**The band gap of ZrPtS4 (single layer) as a function of strain along the line at right angles to a shortest lattice vector under uniaxial stress**

The study seeks the strain along the line at right angles to a shortest lattice vector under uniaxial stress at which ZrPtS4 (single layer) has a band gap of 0.650 eV, within 0.009 eV. We run LDA in GPAW 26.7.0 to find it. The structures come from a prior relaxation with PBEsol. Runs are available at -2, -1, 0, +1 and +2 % and at no other setting.

The search begins at 0 %, which gives 0.624 eV.

This is too low, and one run does not show which way to go, so we try -2 % next. It gives 0.533 eV.

Drawing a straight line through the last two results places the target near +0.6 %. We take +1 %, the nearest setting we can use, and obtain 0.667 eV.

No available setting meets the tolerance. The neighbouring settings 0 % and +1 % bracket the target of 0.650 eV, yet both miss it. Of the two, +1 % comes closest at 0.667 eV. Linear interpolation places the target at about +0.6 %.